The question is at which share of Ge replaced by C the lattice parameter c of Si4Ge5Sn (Imm2) comes to 5.319 Å to within 0.060 Å. It is answered by calculations with PET-OMAD-S in UPET 0.3.1. Only the settings 0, 40, 60, 80 and 100 % are available for the calculations.

Run 1, at 0 %, gives 5.646 Å. The first run used an end setting of the range and its result was too high, so only settings on one side remain. The next is 40 %, which gives 5.308 Å. That lies within the tolerance, and no further runs are needed. Interpolated between neighbouring runs, exactly 5.319 Å falls at about 38.7 %.